To find which of 15 crystals that contain molybdenum reaches a Young's modulus of 182 GPa within 10 GPa, the candidates are calculated in turn with PET-MAD-S 1.6 in UPET.

For each candidate, the volume per atom is already known from previous calculations and is listed below.

```
candidate,volume per atom (Å³)
WMo3 (P2/m),15.87
HfTiMo2N4 (P2/m),10.44
WMoS6 (P4/mmm),25.35
Ca2WMoO8 (I-4),13.01
NbV2Mo2C5 (I4/mmm),10.08
HfTa2MoC4 (R3m),11.18
TaNbMo2As4 (P-1),17.13
NbMoCN (R3m),10.83
Zr2WMoN4 (P-6m2),12.76
Al5AgWMo (P4/mmm),15.31
AlGaMo6 (Pm-3),15.15
TiAl4Mo (Amm2),15.26
Hf2NbMo2C5 (I4/mmm),11.29
TaW2Mo3 (Pm),16.16
WMo2S9 (P-3m1),25.35
```

Earlier results for crystals that contain molybdenum show that those with a larger volume per atom mostly have a lower Young's modulus. The next candidate is chosen with this in mind. The first crystal to be calculated is AlGaMo6, and the result is 294 GPa. The result is above the target. The search therefore moves to a crystal with a larger volume per atom, TaW2Mo3 (16.16 Å³), which gives 257 GPa. By a straight line through the two latest results, the target lies near a volume per atom of 18.21 Å³. So next is TaNbMo2As4, at 17.13 Å³: 183 GPa. That meets the target of 182 GPa within the tolerance, and the search stops after three runs.